## CdSiP2 (I-42d): the ionisation energy as a function of the thickness of a film with (110) faces

The task is to determine the thickness of a film with (110) faces that brings the ionisation energy of CdSiP2 (I-42d) to 6.190 eV ± 0.005 eV, by calculations with HISS+SOC in the unnamed plane-wave code. Relaxation of the structures was done separately, with HSE06, before the present calculations. The accessible settings are limited to 6, 10, 14 and 18 Å.

The search begins at 18 Å, which gives 6.202 eV. A value too high at the extreme setting leaves settings on one side only. Of these, 14 Å comes next. Its result is 6.189 eV. This is within the tolerance, and the search ends.